Crystals that contain cadmium: a search by maximum zone-centre phonon frequency without LO shift

In this exercise I search 14 crystals that contain cadmium for a maximum zone-centre phonon frequency without LO shift of 1523 cm⁻¹, within 30 cm⁻¹, calculating one candidate at a time with PET-OMAD-S in UPET. The following table gives the known mean atomic mass of every candidate.

```
candidate                  mean atomic mass (u)
KCdCl3 (cubic perovskite)                  51.6
Ta2CdMo (Heusler)                         142.6
Li2InCd (F-43m)                            60.3
CdAgC12 (P6/mmm)                           26.0
Cd6Te3Se2S (Pm)                           103.9
CdS (P6_3mc)                               72.2
CdPb4Se5 (I-4m2)                          133.6
Tl2CdTe4 (I-4)                            147.4
GaCdSbS4 (I-4)                             61.7
Zn2CdTeSe2 (P3m1)                          88.1
Zn3Cd3Se5S (P3m1)                          80.0
Al2CdTe4 (P-42m)                           96.7
CdAgSb (half-Heusler)                     114.0
CdGeN2 (P3m1)                              53.3
```

For crystals that contain cadmium, a higher mean atomic mass has mostly gone with a lower maximum zone-centre phonon frequency without LO shift in earlier results, and this guides my choice.

1. The first candidate is Li2InCd, and its maximum zone-centre phonon frequency without LO shift comes out as 316 cm⁻¹.
2. I need a higher value, so I go to a crystal with a lower mean atomic mass. For CdAgC12, with 26.0 u, I get 1544 cm⁻¹.

This is the crystal I was looking for, so the search ends after two runs.